Which of 11 crystals that contain phosphorus has a density of 4.661 g/cm³, within 0.200 g/cm³? Candidates were calculated one after another with PBE in the unnamed plane-wave code. Known values of the mean atomic mass for all candidates are given in the following table.

```
candidate           mean atomic mass (u)
As3P (P6_3/mmc)                    63.93
Zr2P3 (P-3m1)                      55.07
NbP (Pm)                           61.94
In2BiP (P-4m2)                    117.40
NbP (zinc blende)                  61.94
PN (Imm2)                          22.49
SbP (zinc blende)                  76.37
ScGa2AsP2 (P4/mmm)                 53.55
NaP2 (P4_2/nmc)                    28.31
Ga2AsP (P4/nmm)                    61.34
Sb3P (Cu3Au type)                  99.06
```

Guided by earlier results for crystals that contain phosphorus, candidates were chosen on the basis that a higher mean atomic mass mostly goes with a higher density among them.

1. For ScGa2AsP2, the first candidate, the calculated density is 4.096 g/cm³.
2. Next, As3P was chosen for its higher mean atomic mass of 63.93 u, since the previous value was too low. It yields 5.847 g/cm³.
3. Following the linear estimate of about 56.90 u for the mean atomic mass, the next candidate was Zr2P3 (55.07 u), which yields 4.728 g/cm³.

No other candidates were needed, because this crystal meets the target of 4.661 g/cm³ within the tolerance.